Task: among 13 crystals that contain zinc, find one with a formation energy of -0.1791 eV/atom, within 0.0300 eV/atom. Each candidate is calculated separately with LDA in Quantum ESPRESSO.

The table below lists the mean nearest-neighbour distance of every candidate, taken from earlier calculations.

| candidate | structure | mean nearest-neighbour distance (Å) |
|---|---|---|
| ZnHg2Te3 | I-4m2 | 2.7047 |
| Zn3CdTe2Se2 | P3m1 | 2.5057 |
| Zn3CdTe2SeS | P3m1 | 2.4722 |
| MgZnHgTe3 | P3m1 | 2.6905 |
| CaZnBeGe2 | P4/nmm | 2.4757 |
| Zn2CuO3 | P3m1 | 1.9234 |
| Zn4SiIBr3 | P-43m | 2.6308 |
| NaLiZn3Te4 | F-43m | 2.6353 |
| BaZn2AsP | P3m1 | 2.6018 |
| MgZn2Se3 | P3m1 | 2.4274 |
| Zn2BeTeSe2 | P3m1 | 2.3358 |
| SrZn2AsP | P3m1 | 2.5599 |
| ZnHgSeS | P3m1 | 2.3801 |

The choice is guided by earlier results for crystals that contain zinc, where a higher formation energy is mostly found together with a larger mean nearest-neighbour distance.

As a first candidate, Zn2BeTeSe2 gives -0.5717 eV/atom. The result is too low, so the search moves to a larger mean nearest-neighbour distance. For BaZn2AsP, with 2.6018 Å, the value is -0.6574 eV/atom. The result for BaZn2AsP moved away from the target, against the rule of thumb, so mean nearest-neighbour distance is not all that counts. The search goes on. With the value below the target, ZnHg2Te3 is chosen for its larger mean nearest-neighbour distance of 2.7047 Å. It yields -0.1846 eV/atom. Here the search ends, since this is the crystal we wanted.